To find which of 12 crystals of space group P-6m2 reaches a minimum direct gap of 1.09 eV (within 0.02 eV), candidates were run one by one with r2SCAN+rVV10 in VASP.

Earlier calculations give the formation energy for every candidate, as listed below.

<table>
<tr><th>candidate</th><th>formation energy (eV/atom)</th></tr>
<tr><td>Ga2BrN</td><td>-0.284</td></tr>
<tr><td>ScPbPBr2</td><td>-0.844</td></tr>
<tr><td>YPbPI2</td><td>-0.754</td></tr>
<tr><td>ScPbPCl2</td><td>-0.900</td></tr>
<tr><td>W3MoTe8</td><td>-0.136</td></tr>
<tr><td>ScPbAsBr2</td><td>-0.818</td></tr>
<tr><td>GaBAs2</td><td>0.566</td></tr>
<tr><td>GeSnTeSe</td><td>-0.134</td></tr>
<tr><td>ZnSnTe2</td><td>-0.175</td></tr>
<tr><td>SiSnC2</td><td>1.044</td></tr>
<tr><td>BN</td><td>-1.452</td></tr>
<tr><td>ScPbSbBr2</td><td>-0.579</td></tr>
</table>

Guided by earlier results for crystals of space group P-6m2, where a higher formation energy mostly came with a smaller minimum direct gap, the search picks candidates accordingly.

Run 1: ScPbPBr2, with 1.32 eV. Next, YPbPI2, picked for its higher formation energy of -0.754 eV/atom because the last value was too high. It returns 1.10 eV. Target of 1.09 eV met. This crystal is the one the search was after.